## The biaxial strain in the (0001) plane needed for a chosen mean nearest-neighbour distance in LuPtSn (P-62m)

Target: a mean nearest-neighbour distance of 2.8836 Å for LuPtSn (P-62m), with a tolerance of 0.0010 Å. We vary the biaxial strain in the (0001) plane and calculate each case with PBE in VASP. The available runs are at 0, +1, +2 and +3 % only.

We start at 0 % and get 2.8624 Å. The current value is too low, and stretching a crystal usually moves its atoms apart. So the next run uses +2 %. The result is 2.8750 Å. Drawing a line through the last two points puts the target near +3.4 %. We take +3 %, the closest option, and get 2.8839 Å. The result matches 2.8836 Å within the tolerance, which ends the search after three runs.